**Choice of a crystal among crystals that contain zirconium by Young's modulus**

Of 12 crystals that contain zirconium, one is sought whose Young's modulus comes to 281 GPa, within 9 GPa. Each candidate is calculated in turn with SevenNet-0 in SevenNet.

The table gives the volume per atom of the candidates, known from earlier calculations.

```
candidate,volume per atom (Å³)
Zr2VW3 (Cmmm),17.627
ZrHfN2 (C2/m),11.990
ZrTa5Si3C3 (Cm),14.379
ZrTaSiC (R3m),15.121
Ba2ZrRuO6 (Fm-3m),14.320
ZrHfMo4N6 (P-3m1),10.760
Zr3Nb2N5 (R-3m),11.802
BaZrO2 (R3m),21.028
Zr3Tl (Pm-3n),23.032
Zr3NiSi4 (Pm),16.943
Zr3HfSi4 (Pm),17.663
CaZrAl2O6 (P4/mmm),10.059
```

Among crystals that contain zirconium, a larger volume per atom has mostly gone with a lower Young's modulus in earlier results, and the search uses this as a guide.

Starting with Zr3Tl, the result is 40 GPa. To raise the result, a crystal with a smaller volume per atom is taken: Zr3Nb2N5 (11.802 Å³). Its result is 230 GPa. The result is too low. A crystal with a smaller volume per atom follows, CaZrAl2O6 at 10.059 Å³, and gives 286 GPa. This crystal meets the target of 281 GPa within the tolerance and is the one that was looked for.